This search goes through 13 crystals that contain aluminium for a formation energy of -1.2404 eV/atom, within 0.1000 eV/atom. SevenNet-l3i5 calculations in SevenNet treat one candidate at a time. Below is the volume per atom for each candidate, as found in earlier calculations.

```
candidate             volume per atom (Å³)
Al2O3 (R3m)                           9.30
Al4CuAg (P4/mmm)                     17.89
ZrAl3 (Cu3Au type)                   17.32
AlCuPd2 (Heusler)                    14.01
Al2Cu (antifluorite)                 16.18
SrTiAl2O6 (R32)                      10.29
AlGa2As3 (P3m1)                      23.78
TaAl2 (Cmmm)                         16.31
LaScAl2O6 (Fm-3m)                    10.42
Lu2AlGaO6 (R3)                       11.39
Na2AlBSe4 (I-4)                      24.04
Y2AlN3 (R3)                          15.43
GaAl3N4 (P-43m)                      10.89
```

Earlier results for crystals that contain aluminium show that those with a larger volume per atom mostly have a higher formation energy. This guides the choice of candidate.

The search starts with Al2O3, which gives -2.9322 eV/atom.

The last result is too low. A larger volume per atom points to Al2Cu (16.18 Å³), which gives -0.2043 eV/atom.

A linear estimate from the last two results gives a volume per atom of about 13.57 Å³. The closest remaining candidate is AlCuPd2, with 14.01 Å³. It gives -0.6264 eV/atom.

The last two results, joined by a straight line, reach the target at a volume per atom of about 10.85 Å³. Of those left, GaAl3N4 (10.89 Å³) is closest. It gives -1.2042 eV/atom.

A match. Search finished after four runs.